## Target density of states near the Fermi level of WN (wurtzite) and the corresponding biaxial strain in the (0001) plane

The question is at which biaxial strain in the (0001) plane the density of states near the Fermi level of WN (wurtzite) comes to 0.556 states/eV per atom, within 0.006 states/eV per atom. It was answered by calculations with SCAN using VASP. Only the values -3.6, -2.4, -1.2 and 0 % can be sampled in the calculations.

A first run was made at 0 % and gave 0.644 states/eV per atom. With the first run placed at the end of the range and its value found to be too high, the settings on one side were excluded. The calculation at -1.2 % followed and gave 0.610 states/eV per atom. According to a straight line through the two latest results, the target lies at about -3.1 %. At -3.6 %, the nearest possible setting, 0.542 states/eV per atom was obtained. As the target is bracketed by -3.6 % and -1.2 %, the next calculation was carried out at -2.4 %, which gave 0.573 states/eV per atom. The search ended without a suitable setting. The target of 0.556 states/eV per atom lies between the results for the neighbouring settings -3.6 % and -2.4 %, but neither is within the tolerance. The closer of the two is -3.6 %, with 0.542 states/eV per atom, and a straight line between the two results reaches the target at about -3.1 %.